### Data on crystals of space group Cmcm: selection by maximum atomic spin moment

Sought: a crystal among 13 crystals of space group Cmcm whose maximum atomic spin moment is 1.5 μB, within 0.1 μB. The maximum atomic spin moment is obtained with PBE in VASP 6.6.1, for one candidate at a time. Listed below, for each candidate, is the mean nearest-neighbour distance as obtained in earlier calculations.

| candidate | mean nearest-neighbour distance (Å) |
|---|---|
| LaTi2NbO7 | 1.978 |
| LaMnSi2 | 2.565 |
| GdNi | 2.741 |
| LiVNiO4 | 1.799 |
| Fe2CoRh | 2.497 |
| RbKNiO2 | 2.150 |
| CoRuH3 | 1.685 |
| VFeO4 | 1.765 |
| CaNi2O4 | 1.974 |
| MgCr2O4 | 1.993 |
| MnB | 1.987 |
| CuSeO4 | 1.730 |
| LaCrGe2 | 2.714 |

For crystals of space group Cmcm, earlier results indicate that the mean nearest-neighbour distance and the maximum atomic spin moment mostly rise together. Candidates were therefore chosen on this basis.

For the first candidate, VFeO4, a value of 4.0 μB is found.

Since the value is too high, a candidate with a smaller mean nearest-neighbour distance is chosen. CoRuH3 (1.685 Å) gives 1.4 μB.

The target 1.5 μB is thereby met, so this crystal was taken as the one looked for.